I look for the biaxial strain in the (100) plane that gives Si2GeO6 (C222) a mean nearest-neighbour distance of 1.640 Å, within 0.001 Å. Method: SevenNet-0, run in SevenNet 0.13.0. Runs are possible at -2, -1, 0, +1 and +2 % only.

I begin with 0 % and get 1.637 Å.
The value so far is too low. Since stretching a crystal usually moves its atoms apart, I moved to +2 %, which gave 1.643 Å.
From a straight line through the last two runs: about +1.0 %. Next run at +1 %, the closest I can use. Result: 1.640 Å.
This is close enough to 1.640 Å. The search ends after three runs.